Search over biaxial strain in the (100) plane for a wanted maximum atomic spin moment of SrRuO3 (I4/mcm)

The maximum atomic spin moment of SrRuO3 (I4/mcm) is to reach 1.06 μB within 0.01 μB. The biaxial strain in the (100) plane needed is found by calculations with PBEsol in SIESTA. Geometries come from a relaxation with PBE. Of all settings, only -2.4, -1.6, -0.8 and 0 % can be used for runs.

At 0 %: 1.16 μB. With the value from the extreme setting too high, the search moves inward to −0.8 %, which gives 1.13 μB. A straight line through the last two results points to about −2.67 %. The nearest setting, −2.4 %, gives 1.02 μB. By a straight line through the last two runs, the target lies at about −1.82 %. Run at −1.6 %, the nearest available: 1.09 μB. Between −2.4 % and −1.6 % the result passes 1.06 μB, but neither setting is close enough. Best available: −1.6 %, 1.09 μB. Estimated crossing by linear interpolation: about −1.94 %.